Runs with PBEsol in Quantum ESPRESSO are used to find the biaxial strain in the (001) plane that brings the bulk modulus of HfSiC2 (P-4m2) to 178.1 GPa, within 1.0 GPa. Calculations are available only at -0.75, 0, +0.75 and +1.5 %.

At 0 %, the first run gives 175.9 GPa. The result lies below the target, and one run cannot tell which way to move. Trying −0.75 % gives 181.9 GPa. No setting meets the target of 178.1 GPa. It lies between the results for −0.75 % and 0 %, and the closer of these is 0 % with 175.9 GPa. Linear interpolation places the target near −0.27 %.